## The hunt through crystals of three elements for a given Fermi velocity

Among 10 crystals of three elements, we look for one whose Fermi velocity is 4.9 ×10⁵ m/s, give or take 0.1 ×10⁵ m/s, using MS2 in VASP to calculate one candidate after another. The atomic positions and cell shapes were taken from PBEsol relaxations done beforehand.

The mean atomic masses of all candidates are known from the start:

| candidate | mean atomic mass (u) |
|---|---|
| ZrWN2 (P-6m2) | 75.77 |
| MnPd2As (Heusler) | 85.67 |
| ZrCrN2 (P-6m2) | 42.81 |
| AgAu2Sn (P-6m2) | 155.13 |
| Ga2PtRh (P4/mmm) | 109.36 |
| MnGa2Fe (P4/mmm) | 62.56 |
| ZrMoN2 (P-6m2) | 53.80 |
| LiMnPd2 (Heusler) | 68.68 |
| CuSnSb2 (Heusler) | 106.44 |
| ZrNbC2 (R-3m) | 52.04 |

The search is guided by earlier results for crystals of three elements, in which a higher mean atomic mass usually came with a higher Fermi velocity.

For CuSnSb2, the first candidate, the result is 9.5 ×10⁵ m/s. The result is too high. Aiming lower, we pick a candidate with a lower mean atomic mass, namely ZrCrN2 with 42.81 u, and obtain 4.9 ×10⁵ m/s. The value lies within the tolerance, which makes this crystal the answer to the search.